Selecting from crystals that contain oxygen by their band gap

Using LAK in VASP, we calculate the band gap of 12 crystals that contain oxygen one at a time until one comes to 6.60 eV, within 0.20 eV. From earlier calculations, the mean nearest-neighbour distance of each candidate is already known, and the table below lists these values.

| candidate | mean nearest-neighbour distance (Å) |
|---|---|
| AlHO2 (Pa-3) | 1.375 |
| LiNbO3 (R3c) | 1.934 |
| KScHf2O6 (Pmm2) | 2.071 |
| GeSnO4 (P-42_1m) | 1.937 |
| In2TeO2 (I4/mmm) | 2.449 |
| BaNbO3 (cubic perovskite) | 2.259 |
| GeSnO3 (cubic perovskite) | 2.194 |
| HfSi2GeO8 (I-4m2) | 1.692 |
| YTaO4 (Cmmm) | 2.036 |
| Ba2TiSnO6 (Fm-3m) | 2.194 |
| BaTiSnPbO6 (Pm) | 2.112 |
| SrSn2PbO6 (P4/mmm) | 2.216 |

Earlier results for crystals that contain oxygen show that those with a larger mean nearest-neighbour distance mostly have a smaller band gap, and we use this to guide the choice.

KScHf2O6 goes first, with a band gap of 4.18 eV. That is too low, so next comes a crystal with a smaller mean nearest-neighbour distance: HfSi2GeO8, whose mean nearest-neighbour distance is 1.692 Å. It gives 2.26 eV. The rule of thumb fails for HfSi2GeO8, whose result lies further from the target. So the mean nearest-neighbour distance is not all that counts. We continue. To bring the result up, we choose AlHO2, whose mean nearest-neighbour distance is smaller at 1.375 Å. The calculation gives 6.66 eV. So this is the crystal in question, and no further candidates need to be checked.